We look for a crystal among 12 crystals of four elements with a volume per atom of 16.68 Å³. A result within 0.70 Å³ counts. Each candidate is calculated on its own with r2SCAN in VASP.

We already know the mean atomic mass for all candidates. The table shows these values.

| candidate | mean atomic mass (u) |
|---|---|
| NaTl2RhF6 (Fm-3m) | 64.86 |
| TiTaCoRu (P4mm) | 97.20 |
| Li6PClO5 (F-43m) | 14.47 |
| KLaTi2O6 (I-42m) | 36.97 |
| AlGaIn2Sb4 (I-42m) | 101.67 |
| LiZnAuSn (F-43m) | 97.00 |
| Sr6BiSbN2 (Fm-3m) | 88.45 |
| AlIn3SbP3 (Pmm2) | 73.27 |
| La2GaInO6 (R-3) | 55.84 |
| Hf3Si6Ge3N16 (P1) | 40.93 |
| Y2ScAlN4 (Cm) | 38.22 |
| Al2InAs2N (I-4m2) | 55.44 |

Among crystals of four elements, a higher mean atomic mass mostly goes with a larger volume per atom. This is known from earlier results. It guided my choice.

Our first candidate is Sr6BiSbN2, with a calculated volume per atom of 28.32 Å³. The result is above the target. The next candidate should have a lower mean atomic mass. We choose Hf3Si6Ge3N16, at 40.93 u. It gives 12.28 Å³. Fitting a straight line to the last two results, we expect the target at a mean atomic mass of about 53.97 u. The best match left is Al2InAs2N, with 55.44 u. This gives 19.10 Å³. The closest result was Al2InAs2N's, at 19.10 Å³. It is still outside the range where the wanted crystal should be. That range is 40.93 u to 55.44 u for the mean atomic mass, based on the results so far and the search rule. No untried candidate falls inside it, so the search ends here.